# Lattice parameter c of Si7Ge8C (Cm) as a function of pressure

The question is this. At what pressure does the lattice parameter c of Si7Ge8C (Cm) reach 13.280 Å, within 0.020 Å? We answer it with MS2 calculations in GPAW. Only a fixed set of settings is allowed: 0, 2, 4 and 6 GPa.

A first calculation at 0 GPa gives 13.320 Å. So far the value is too high. Since pressure usually shortens the lattice parameters, the search moves to 4 GPa. The result is 13.147 Å. The runs at 0 GPa and 4 GPa lie on either side of the target. A run at 2 GPa, in between, gives 13.229 Å. Here no setting is good enough. The target, 13.280 Å, lies between the results for 0 GPa and 2 GPa, which are neighbours. Both are outside the tolerance. Of the two, 0 GPa comes closest with 13.320 Å. Interpolating linearly, the target would be reached at about 0.9 GPa.